Finding the share of Al replaced by In that gives ScAl3 (Cu3Au type) the wanted lattice parameter a

The question is at which share of Al replaced by In the lattice parameter a of ScAl3 (Cu3Au type) comes to 4.064 Å, within 0.020 Å. It is settled by PBEsol calculations run in VASP 6.6.1. Possible settings: 0, 33.3, 66.7, 83.3 and 100 % only.

Starting at 100 %: 4.453 Å.

Since the first run was at the end of the range and already came out too high, the search can move in one direction only. 83.3 % gives 4.392 Å.

Moving further in the same direction, to 66.7 %, gives 4.327 Å.

The last change moved toward the target without reaching it, so 33.3 % is next and gives 4.199 Å.

Right direction, but too short a step. Going further, to 0 %, gives 4.074 Å.

Close enough to 4.064 Å, and the search stops here.

Table of these runs, chronological:

```
share replaced (%)  a (Å)
100                 4.453
83.3                4.392
66.7                4.327
33.3                4.199
0                   4.074
```